This search uses PBEsol in VASP to find out at which pressure the mean nearest-neighbour distance of La4S3O3 (P2/m) comes to 2.500 Å, within 0.002 Å. For this, the options are 0, 1.5, 3, 4.5 and 6 GPa, with nothing outside that list.

At 0 GPa, the first result is 2.545 Å. 3 GPa comes next, because the value is too high and pressure usually brings the atoms closer together. This run gives 2.521 Å. A linear estimate from the last two runs points to about 5.6 GPa. The closest setting we can use is 6 GPa, and it gives 2.499 Å. That falls within tolerance, which finishes the search in three runs.